Which of 14 crystals that contain tellurium has a Debye temperature of 169 K, within 5 K? Candidates are run in turn with PET-MAD-S 1.6 in UPET. Candidates and their known mean atomic masses:

| candidate | mean atomic mass (u) |
|---|---|
| Sn3TeSe2 (C2/c) | 107 |
| ZnHg2Te2S (Cm) | 126 |
| Hg6TeSe3S2 (Pm) | 136 |
| Ge4Te3Se (C2/m) | 94 |
| Sc2Sn2Te5 (Cm) | 107 |
| Mg6Te5Se (Cm) | 72 |
| RbCu4Te3 (P4/mmm) | 90 |
| Zn7Te5SeS (Cm) | 86 |
| Na2Bi2TeS3 (Cm) | 86 |
| Sn2Pb2Te3Se (C2/m) | 139 |
| Cd12TeSeS10 (P1) | 78 |
| Zn4TeSeS2 (Pm) | 67 |
| Mg2CdTe2Se (P3m1) | 83 |
| AlInHgTe2S2 (C2) | 95 |

In earlier results for crystals that contain tellurium, mean atomic masses and Debye temperatures mostly moved in opposite directions: a higher mean atomic mass, a lower Debye temperature. This trend guides the selection here.

Run 1: Na2Bi2TeS3, 223 K.

Since the result is above target, Sc2Sn2Te5 is chosen for its higher mean atomic mass of 107 u. It gives 212 K.

The result is too high. ZnHg2Te2S, with a higher mean atomic mass (126 u), follows and gives 168 K.

This is the crystal that was looked for, and the search ends.